From a set of 10 crystals of space group P3m1, a crystal with a transverse speed of sound of 5.28 km/s, allowing a deviation of 0.10 km/s, is to be found. Each candidate is calculated individually in tblite 0.8.0 at the GFN1-xTB level.

For all candidates, the mean atomic mass is available in advance, as listed below.

| candidate | mean atomic mass (u) |
|---|---|
| SiGe3Sn2 | 80.57 |
| Si9GePb2C12 | 36.83 |
| NbSi5C6 | 25.45 |
| Si3Ge2SnC2 | 46.53 |
| Al8AsP7 | 31.72 |
| Al2Ga4As5P | 61.54 |
| SiGe2 | 57.78 |
| Ga3AlAs4 | 66.98 |
| Al2InP3 | 43.62 |
| In3AsP2 | 80.22 |

Among crystals of space group P3m1, earlier results show that the transverse speed of sound is mostly lower where the mean atomic mass is higher. The candidates are chosen with this in mind.

As the first candidate, SiGe2 is calculated, and its transverse speed of sound comes out as 3.00 km/s.

This result is below the target, so a crystal with a lower mean atomic mass is taken next: Al8AsP7, whose mean atomic mass is 31.72 u. It gives 3.84 km/s.

A lower mean atomic mass is sought in the next candidate because the last result lies below the target. This leads to NbSi5C6, with 25.45 u, which gives 5.25 km/s.

This is within the tolerance around the target of 5.28 km/s, so this crystal is the one sought. The search is ended after three runs.